### ZnTe (wurtzite): setting the longitudinal speed of sound by means of pressure

The aim is to find the pressure at which the longitudinal speed of sound of ZnTe (wurtzite) reaches 3.873 km/s, within 0.010 km/s. This is determined by calculations with PBEsol in VASP 6.6.1. Runs can be carried out at 0, 1.5, 3 and 4.5 GPa only.

An initial calculation at 0 GPa yields 3.783 km/s. With the first run placed at the limit of the range and its value below the target, the choice of direction is fixed. The workflow proceeds to 1.5 GPa, for which the result is 3.875 km/s. The deviation from 3.873 km/s is within the tolerance. The search is therefore complete after two runs. The setting at which the value would equal 3.873 km/s exactly is, by interpolation, about 1.47 GPa.